## A target density: choosing among crystals that contain beryllium

To find which of 13 crystals that contain beryllium has a density of 4.099 g/cm³, within 0.100 g/cm³, we run PET-MAD-S 1.6 calculations in UPET on one candidate at a time. Each candidate's mean atomic mass is already available:

```
candidate	structure	mean atomic mass (u)
Zn2BeS3	P3m1	39.3
Be6Te5S	Cm	60.3
BeSiAs2	R3m	46.7
BeCdSeS	Pmm2	58.1
BeCd2HgTe4	Pm	118.1
BeCdTeSe	P3m1	82.0
MgBeSe2	P6_3mc	47.8
LiBeN	P2_1/c	10.0
Be2GaCuS4	I-42m	34.9
Be2HgP2	P-3m1	56.1
ZrBeSi	P6_3/mmc	42.8
CaBe2N2	P-3m1	17.2
ZnBeGeSnP4	I-4	48.7
```

In earlier results for crystals that contain beryllium, the density mostly rises with the mean atomic mass, so a higher mean atomic mass points to a higher density. This guides our choice.

We start with Be2GaCuS4. Its density comes out as 3.527 g/cm³. Since the value is too low, the next candidate has a higher mean atomic mass: ZnBeGeSnP4 with 48.7 u, giving 4.036 g/cm³. This crystal meets the target within the tolerance, and the search ends after two runs.